# Setting the biaxial strain in the (001) plane to reach a chosen minimum direct gap in AlGa7P8 (P-4m2)

This section looks at the minimum direct gap of AlGa7P8 (P-4m2). We look for the biaxial strain in the (001) plane where it equals 2.330 eV, within 0.020 eV. All runs use HSE06@PBE in GPAW 26.7.0. The crystal structures were relaxed with PBEsol before these calculations. The runs are limited to -2.4, -1.2, 0, +1.2 and +2.4 %.

The first result, at 0 %, is 2.228 eV. This is too low. One run does not show which way to go. So we make a second run at +1.2 %. It gives 2.052 eV. From the last two runs, a straight line puts the target near -0.7 %. We use -1.2 %, which is nearest. This gives 2.287 eV. The last step helped, but it was too small. The next run is at -2.4 %, further on. It gives 2.327 eV. This result is within the tolerance. The search took four runs in total.